This study identifies, by calculation, the pressure required for the lattice parameter c of Pd2TeSe (P-6m2) to equal 17.48 Å within 0.02 Å. All runs use PBEsol as implemented in VASP 6.6.1. No settings other than 0, 1, 2 and 3 GPa were included in the calculations.

An initial run at 0 GPa yields 17.77 Å.

The present value is too high. Because pressure usually shortens the lattice parameters, the appropriate next setting is 2 GPa, and this yields 17.48 Å.

This value meets the target within the tolerance, and no further calculations are required.